The aim is to find the biaxial strain in its plane at which Pt4SnSe10 (single layer) has a mean nearest-neighbour distance of 2.5314 Å, within 0.0010 Å. The runs use GFN1-xTB in tblite. Runs can be made at 0, +1, +2 and +3 % only.

A first calculation at 0 % yields 2.5240 Å. So far the value was too low. The search moved to +2 % because stretching a crystal usually moves its atoms apart. This run gave 2.5378 Å. A straight line through the last two runs reaches the target at about +1.1 %. The nearest available setting is +1 %. It gives 2.5307 Å. The result lies within the tolerance. No further runs were needed.

The table below lists all runs described above, in the order in which they were made.

```
strain (%)  mean nearest-neighbour distance (Å)
0                                        2.5240
2                                        2.5378
1                                        2.5307
```